At what biaxial strain in the (001) plane does WMo2 (C2/m) reach a volume per atom of 15.157 Å³, to within 0.030 Å³? I run PET-OMAD-S calculations in UPET to answer that. Keep in mind that the setup allows -2, -1, 0, +1 and +2 % and nothing else.

At 0 %, the first run comes out at 15.462 Å³.

The value so far is too high. Since stretching a crystal usually gives it more volume, I move to −2 %, which gives 15.157 Å³.

That is within the tolerance, and the search stops here.